## Searching crystals that contain hafnium for a chosen formation energy

The task is to find, among 14 crystals that contain hafnium, a crystal whose formation energy is -0.636 eV/atom, to within 0.100 eV/atom. Each candidate is calculated in turn with LDA in Quantum ESPRESSO 7.5. Each candidate's volume per atom has been calculated before, and the values are summarised below.

```
candidate         structure  volume per atom (Å³)
Hf3CN                   R-3                  13.7
HfTiWN3                P3m1                  10.0
ZrHf4N5              I4/mmm                  11.2
Hf2BC                  R-3m                  12.7
Zr2HfTiN4              Pmm2                  10.9
HfGaPd2             Heusler                  15.5
Li2HfO3                C2/m                  10.2
HfAu2                I4/mmm                  17.4
HfVN2                 P-6m2                   9.7
HfO2               fluorite                  10.4
Hf2AlRu3              P-3m1                  15.0
HfPbO3     cubic perovskite                  13.6
ZrHfO4                P-4m2                  10.7
HfGeO4                   Pc                  10.2
```

For crystals that contain hafnium, a larger volume per atom has mostly gone together with a higher formation energy in earlier results. We use this to decide which candidate to try.

The search starts with HfVN2, which gives -1.667 eV/atom.

Below the target: a larger volume per atom is needed, and Hf2BC, at 12.7 Å³, gives -0.730 eV/atom.

With this result the search ends: this crystal is the one that was looked for.